**A worked example: the electron affinity of ZnS (zinc blende) as a function of the thickness of a film with (110) faces**

Here we want to know what thickness of a film with (110) faces brings the electron affinity of ZnS (zinc blende) to 3.40 eV, within a tolerance of 0.02 eV. Each step is a calculation with HSE06@PBE using GPAW 26.7.0. As a preparation step, all crystal structures were relaxed with PBE. In this tutorial, the only settings we can run are 3.8, 5.8, 7.7 and 9.6 Å.

Starting at 5.8 Å, the result is 3.35 eV. That is too low. With only one run, we do not yet know which way to go, so a second run is made at 9.6 Å. It gives 3.45 eV. Between 5.8 Å and 9.6 Å the result crosses the target. A run at 7.7 Å, inside that range, gives 3.41 eV. That is within the tolerance of the target, so the search is finished.